### Search for a given density among crystals that contain zinc

Among 14 crystals that contain zinc, one is sought whose density equals 3.8 g/cm³, to within 0.2 g/cm³. Candidates are calculated one after another with PBE, using GPAW.

The mean atomic mass of each candidate is already known and is listed in the following table.

```
candidate,mean atomic mass (u)
Li2ZnSnSe4 (I-4),64.23
SrZnPdSi2 (I-4m2),63.12
Zn3HgSeS3 (P3m1),71.49
ZnHgBiCl (P3m1),127.60
Mg2Zn (P-62m),38.00
LuZnTlC2 (P-4m2),93.75
Zn3BeTe4 (Amm2),89.44
ZnGa2 (P4/mmm),68.28
Ca2ZnCdSe4 (P4/mmm),71.73
Zn3Ni3AuPt (P-4m2),95.53
BaZn (CsCl type),101.36
Sr2Zn5Ag5 (P6mm),86.79
MgZnRh4O8 (F-43m),44.95
Mn3ZnSe3S (Pm),62.40
```

Earlier results for crystals that contain zinc show that those with a higher mean atomic mass mostly have a higher density, and this tendency guides the choice of candidates.

The first candidate is Sr2Zn5Ag5, and its density comes out at 6.9 g/cm³. Because this value is above the target, the next calculation concerns MgZnRh4O8, whose mean atomic mass is lower, at 44.95 u. It returns 6.5 g/cm³. The value lies above the target. The next candidate is therefore Mg2Zn, with a lower mean atomic mass of 38.00 u, and its calculation yields 3.2 g/cm³. The search ended without a match. The results obtained and the rule that guided the search indicate that the sought crystal would have a mean atomic mass between 38.00 u and 44.95 u, yet none of the remaining candidates falls within that range. The closest result was that of Mg2Zn, at 3.2 g/cm³.